A wanted band gap for BN (P6_3/mmc) by adjusting the biaxial strain in the (0001) plane

The aim is the biaxial strain in the (0001) plane at which BN (P6_3/mmc) has a band gap of 3.562 eV, to within 0.020 eV. Calculations use LDA in GPAW. The choice is limited to -4.5, -3, -1.5 and 0 %, since calculations are possible at these settings and at no others.

First, −1.5 %: the run gives 3.442 eV. That is too low, and one run does not show which way to go, so a second run follows at −3 %. It gives 3.561 eV. Since the result is within the tolerance, the search ends.